This part concerns ZnCdTe2 (P-4m2). Using bond-order calculations in LAMMPS, I search for the pressure at which its lattice parameter c is 6.1030 Å, give or take 0.0060 Å. For this question I am limited to the settings 0, 1.5, 3 and 4.5 GPa, and I cannot place runs between them.

At 0 GPa I get 6.1560 Å.

The value so far was too high. Since pressure usually shortens the lattice parameters, I moved to 1.5 GPa, on the side this points to, and obtained 6.1071 Å. That is close enough to the target of 6.1030 Å, and the search ends here.